The question here is which biaxial strain in the (001) plane brings the density of states near the Fermi level of Mn3SnC (Pm-3m) to 0.826 states/eV per atom within 0.007 states/eV per atom. It is answered with PBE calculations in VASP 6.6.1. The choice is limited to -2, -1, 0, +1 and +2 %, because runs were possible only at these settings.

Starting at 0 % gives a value of 0.806 states/eV per atom.
Because the value is too low and one run gives no direction, a second calculation is done at -1 %. The result is 0.774 states/eV per atom.
From a straight line through the last two runs, the target should be reached near +0.6 %. The run at +1 %, the nearest available setting, gives 0.840 states/eV per atom.
Settings 0 % and +1 % are neighbours, and their results bracket 0.826 states/eV per atom. Since neither result falls within the tolerance, no setting was found. The closest result, 0.840 states/eV per atom, belongs to +1 %. A linear estimate places the target at about +0.6 %.

All of these runs are collected in the following table in the order they were carried out.

```
strain (%)  DOS within 0.2 eV of the Fermi level (states/eV per atom)
0                                                               0.806
-1                                                              0.774
1                                                               0.840
```